## Search for a target Fermi velocity among crystals of three elements

The aim is to find which of 15 crystals of three elements has a Fermi velocity of 8.9 ×10⁵ m/s, within 0.3 ×10⁵ m/s. The Fermi velocity is calculated for one candidate at a time with SCAN in VASP 6.6.1. The mean nearest-neighbour distance of each candidate, known from earlier calculations, is listed in the following table.

```
candidate	mean nearest-neighbour distance (Å)
TiCrC (R3m)	2.0013
LiAl2Ni (Heusler)	2.5214
NiPtRu2 (P-6m2)	2.5521
Mg2CdAu (Heusler)	2.8621
Nb2CN (P4/mmm)	2.2346
TaVSi2 (Pmmm)	2.5325
TiNbSi2 (Pmmm)	2.5858
LiZrPt2 (Heusler)	2.7417
Ru2WMo (P4/mmm)	2.7108
TaMoN2 (Imm2)	2.1769
Li2MgTl (Heusler)	2.8575
TaVC2 (P4/mmm)	2.1537
AlGaNi2 (Heusler)	2.4712
NbVC (P3m1)	2.0869
VMoC2 (R-3m)	2.1064
```

Earlier results for crystals of three elements show that a larger mean nearest-neighbour distance mostly goes with a higher Fermi velocity. This tendency guided the choice of candidates.

The first candidate is Mg2CdAu, with a calculated Fermi velocity of 13.5 ×10⁵ m/s. The result lies above the target, so AlGaNi2, whose mean nearest-neighbour distance is smaller at 2.4712 Å, is calculated next. It yields 7.3 ×10⁵ m/s. A straight line through the last two results puts the target at a mean nearest-neighbour distance of about 2.5721 Å. Of the remaining candidates, TiNbSi2 comes nearest, with 2.5858 Å, and gives 5.3 ×10⁵ m/s. Contrary to the rule of thumb, TiNbSi2 gives a value further from the target. The mean nearest-neighbour distance is therefore not the sole factor, and the search goes on. To raise the result, a candidate with a larger mean nearest-neighbour distance is selected: LiZrPt2 (2.7417 Å), giving 8.7 ×10⁵ m/s. Its value lies within the tolerance, and it is thus the crystal sought.